# Matching a target longitudinal speed of sound among crystals that contain oxygen

The aim is to find, among 10 crystals that contain oxygen, one whose longitudinal speed of sound is 4.6 km/s within 0.1 km/s. Candidates are done one at a time, with PBEsol+U in SIESTA 5.4.2. The candidates and their known mean atomic mass are as follows:

| candidate | mean atomic mass (u) |
|---|---|
| ZrGeO4 (I-4m2) | 38 |
| NiO (rock salt) | 37 |
| GaInCu2O4 (P-3m1) | 47 |
| BaSrZrTiO6 (F-43m) | 46 |
| MgO (rock salt) | 20 |
| ZnO (rock salt) | 41 |
| GaIn2Cu3O6 (P-3m1) | 49 |
| ScIn2Cu3O6 (P-3m1) | 47 |
| TaSbO5 (Amm2) | 55 |
| SnO (rock salt) | 67 |

For crystals that contain oxygen, earlier results link mean atomic mass and longitudinal speed of sound. A higher mean atomic mass usually comes with a lower longitudinal speed of sound. The next candidate is chosen on this basis.

First comes BaSrZrTiO6, with a longitudinal speed of sound of 7.3 km/s. That is too high. The next candidate has a higher mean atomic mass. It is SnO, at 67 u, and it gives 4.6 km/s. This is the crystal sought. The search took two runs.